# Worked exercise: setting the strain normal to the plane of Ta2Cd2O7 (Fd-3m) through the biaxial strain in the (001) plane

Task: find the biaxial strain in the (001) plane that gave Ta2Cd2O7 (Fd-3m) a strain normal to the plane of −1.97 %, to within 0.30 %. The calculations were done with CHGNet 0.3.0 in the chgnet package. Only -3, -1.5, +1.5 and +3 % were open to calculation, so the answer had to be chosen from among these values.

We began at +1.5 % and obtained −1.46 %. Given a value that was too high, and given that a crystal that is stretched in a plane usually gets thinner across it, the search moved to +3 %. The calculation returned −2.91 %. Between +1.5 % and +3 % there were no further settings to try. The target, −1.97 %, lay between their results, and both missed it by more than the tolerance. The closest result was −1.46 %, from +1.5 %. A linear interpolation reached the target at about +2.0 %.